The aim is to find, among 15 crystals of space group F-43m, one with a density of 1.6 g/cm³, give or take 0.3 g/cm³. Candidates are calculated one by one with PBE in the unnamed plane-wave code.

For every candidate, the mean atomic mass is known in advance, as the table shows.

| candidate | mean atomic mass (u) |
|---|---|
| HfO2 | 70.16 |
| Ca4AlTl | 65.28 |
| KI2 | 97.63 |
| KBaCeBiO6 | 62.15 |
| In2SiS5 | 52.25 |
| Ca4AlO | 33.88 |
| Ge2Sb | 89.01 |
| NiCuF4 | 33.04 |
| CsMo4Pb | 120.65 |
| BeSe2 | 55.65 |
| Hg2H | 134.06 |
| MoH6 | 14.57 |
| YTl4P | 156.23 |
| TlSnH3 | 65.22 |
| CsI4 | 128.10 |

The choice is guided by a trend seen earlier for crystals of space group F-43m: those with a higher mean atomic mass tend to have a higher density.

The search opens with Ca4AlTl, and the result is 3.0 g/cm³.

Above target. Next is In2SiS5, chosen for its lower mean atomic mass (52.25 u), and it gives 2.4 g/cm³.

By a straight line through the two latest points, the target corresponds to a mean atomic mass of about 34.88 u. We pick Ca4AlO, at 33.88 u, and get 1.8 g/cm³.

This crystal meets the target, so the search is done.